The biaxial strain in the (0001) plane is sought at which the minimum direct gap of AlGaInP3 (P3m1) comes to 1.855 eV (tolerance 0.020 eV). Method: HSE06@PBE in GPAW. The geometries come from an earlier relaxation with PBEsol. The search is restricted to the settings -2, -1, 0, +1 and +2 %.

A first run at -1 % yields 2.027 eV. Too high, so a probe at +1 % follows and gives 1.849 eV. This lies within the tolerance. Done after two runs. Exactly 1.855 eV would need about +0.93 %, by interpolation between runs.